To find the pressure at which the lattice parameter a of CsAu (CsCl type) is 3.966 Å, within 0.020 Å, I ran a series of calculations with r2SCAN in GPAW. Runs are possible only at 0, 2, 4, 6 and 8 GPa, so that is the set of settings to choose from.

The first run, at 0 GPa, gave 4.285 Å.

Since the value was too high and pressure usually shortens the lattice parameters, the sensible next step was 2 GPa. It gave 4.133 Å.

A linear estimate from the last two runs gives roughly 4.2 GPa, and since 4 GPa is the nearest available setting, I ran that and obtained 4.035 Å.

From a linear estimate based on the last two runs, the target should lie near 5.4 GPa, so I went to the nearest available setting, 6 GPa, and got 3.962 Å.

Since this lies within the tolerance, the search was complete after four runs.